## Finding the biaxial strain in the (11-20) plane at which Sn2SeS3 (P3m1) reaches a target strain normal to the plane

Task: find the biaxial strain in the (11-20) plane that gave Sn2SeS3 (P3m1) a strain normal to the plane of 0.6 %, to within 0.1 %. The calculations were done with PBE+D3(BJ) in GPAW. Calculations were limited to the settings -3, -1.5, +1.5 and +3 %.

The first run, at +3 %, gave -0.9 %. The result so far was too low. Since a crystal that is stretched in a plane usually gets thinner across it, the next run used +1.5 %, which gave -0.5 %. Drawing a straight line through the last two results, we estimated the target at about -2.6 %. We ran at -3 %, the nearest available setting, and obtained 1.4 %. According to a straight line through the two latest points, the target lay near -1.1 %. A run at -1.5 %, as close to this as possible, gave 0.6 %. This was within the tolerance of the target, and the search ended after four runs.